Our goal here is a mean nearest-neighbour distance of 2.2432 Å for K4Sb2O5 (Amm2), within 0.0006 Å. We vary the strain along [001] under uniaxial stress and calculate each setting with PBE in VASP. We can only run calculations at -3.6, -2.4, -1.2 and 0 %, so those are the settings we have to work with.

At 0 %, our first calculation gives 2.2523 Å. Right now we are too high. Here the physics helps: stretching a crystal usually moves its atoms apart. That points us to −2.4 %, which gives 2.2435 Å. Close enough: the result sits within the tolerance, so the search ends here.